### Biaxial strain in the (111) plane as a means of setting the volume per atom of ZnSe (zinc blende)

At which biaxial strain in the (111) plane does the volume per atom of ZnSe (zinc blende) come to 24.7 Å³, to within 0.1 Å³? Calculations with PET-OMat-S in UPET 0.3.1 are used to answer this. Calculations are available only at the following settings: 0, +1, +2 and +3 %.

The initial setting is +2 %, and the corresponding result is 24.3 Å³. So far the result is too low. It is known that stretching a crystal usually gives it more volume. The search therefore moves to +3 %, which yields 24.7 Å³. With this result inside the tolerance, the search is complete after two runs.